We want the volume per atom of Mo (bcc) at 16.058 Å³, within 0.030 Å³, and need the biaxial strain in the (001) plane that gets us there. Method: PBE, program: CP2K. The available settings are limited to 0, +0.8, +1.6 and +2.4 %, and the answer must be sought among these.

First run at 0 %: 15.898 Å³. +1.6 % is the next setting to try, since the current value is too low and stretching a crystal usually gives it more volume. It comes out at 16.251 Å³. From a straight line through the two latest results, the target should be near +0.73 %. At +0.8 %, the closest option, the result is 16.076 Å³. This falls within the tolerance of the target, and the search ends after three runs.